Target: a formation energy of -2.30 eV/atom for Ga3InO6 (R3), within 0.06 eV/atom. Calculations with PBEsol in Quantum ESPRESSO 7.5 search over share of Ga replaced by Al. Only the settings 0, 33.3, 66.7 and 100 % are available for runs.

A first calculation at 66.7 % yields -2.41 eV/atom. That is too low, and one run does not show which way to go. A second run at 0 % gives -1.85 eV/atom. The target lies between the results at 0 % and 66.7 %, so 33.3 % is next. It gives -2.13 eV/atom. No setting meets the target of -2.30 eV/atom. It lies between the results of the neighbouring settings 33.3 % and 66.7 %, but neither is within tolerance. The closest is 66.7 %, at -2.41 eV/atom. A straight line between the two results reaches the target at about 54 %.